One of 14 crystals of space group Cmmm is to be found whose volume per atom is 19.4 Å³, to within 0.8 Å³. PBE calculations in VASP treat one candidate at a time.

Already known for every candidate is its mean atomic mass:

```json
[
  {"candidate": "Zr2NbC3", "mean atomic mass (u)": 52},
  {"candidate": "Al4Cl", "mean atomic mass (u)": 29},
  {"candidate": "La3N2", "mean atomic mass (u)": 89},
  {"candidate": "SmNb", "mean atomic mass (u)": 122},
  {"candidate": "Ge5Sn", "mean atomic mass (u)": 80},
  {"candidate": "Nd2BeCl", "mean atomic mass (u)": 83},
  {"candidate": "AuRuCl4", "mean atomic mass (u)": 73},
  {"candidate": "Li3AgB5", "mean atomic mass (u)": 20},
  {"candidate": "InHgSe", "mean atomic mass (u)": 131},
  {"candidate": "WC4", "mean atomic mass (u)": 46},
  {"candidate": "Si3Sn4", "mean atomic mass (u)": 80},
  {"candidate": "Si5P", "mean atomic mass (u)": 29},
  {"candidate": "CaS2", "mean atomic mass (u)": 35},
  {"candidate": "Hf5PbO2", "mean atomic mass (u)": 141}
]
```

Earlier results for crystals of space group Cmmm show that those with a higher mean atomic mass mostly have a larger volume per atom. This guides the choice.

The search starts with InHgSe, which gives 34.8 Å³. The result is above the target. A lower mean atomic mass is needed, so WC4 (46 u) comes next and gives 11.2 Å³. Drawing a straight line through the last two results gives a mean atomic mass of about 76 u. The closest remaining crystal is AuRuCl4, at 73 u, with 26.0 Å³. The last two results give a linear estimate of about 61 u for the mean atomic mass. Among the rest, Zr2NbC3 (52 u) is nearest. It gives 13.6 Å³. After four runs, the search ends without a match. The results so far and the rule that guided the search put the wanted mean atomic mass between 52 u and 73 u, but no untried candidate falls in that range. The closest result was that of Zr2NbC3, at 13.6 Å³.